# Search among films with (001) faces for a target electron affinity

The aim was to find which of 8 films with (001) faces had an electron affinity of 4.318 eV, within 0.100 eV. The electron affinity was calculated for one candidate at a time with r2SCAN+D4 in VASP 6.6.1. Relaxed structures were taken from prior r2SCAN calculations. Earlier calculations had already given the band gap for every candidate, as shown in the following table.

| candidate | crystal structure | film | band gap (eV) |
|---|---|---|---|
| InAs(001) | Pa-3 | 11.1 Å | 0.617 |
| NaMgSb(001) | P4/nmm | 7.6 Å | 1.770 |
| YbTe(001) | rock salt | 9.3 Å | 2.006 |
| BaCeO3(001) | Pnma | 12.4 Å | 2.296 |
| LiInSi2O6(001) | C2/c | 10.1 Å | 2.226 |
| MgH2(001) | rutile | 4.5 Å | 3.675 |
| NaHS(001) | P2_1/m | 11.6 Å | 3.977 |
| CsI(001) | rock salt | 7.8 Å | 4.603 |

Among films with (001) faces, a larger band gap mostly went with a smaller electron affinity in earlier results, and the search made use of this.

1. The first calculation, for LiInSi2O6(001), gave an electron affinity of 4.014 eV.
2. This was too low, so a crystal with a smaller band gap came next: YbTe(001), with a band gap of 2.006 eV. It gave 2.885 eV.
3. The result for YbTe(001) moved away from the target, against the rule of thumb, so the band gap was not all that mattered. The search continued. To raise the value, a smaller band gap was needed. InAs(001), with a band gap of 0.617 eV, came next and gave 4.386 eV.

This was the crystal that had been looked for, and the search ended after three runs.